### Choosing the share of Sc replaced by Al to tune the bulk modulus of ScNi (CsCl type)

We searched for the share of Sc replaced by Al that brings the bulk modulus of ScNi (CsCl type) to 149 GPa within 3 GPa, using PBEsol in VASP. We can run at 0, 33.3, 66.7 and 100 % and at no other setting.

The first run, at 0 %, gives 120 GPa. With the first run at an extreme setting and its value too low, the search can only continue to one side. 66.7 % gives 149 GPa. The target, 149 GPa, is met within tolerance, and the search ends.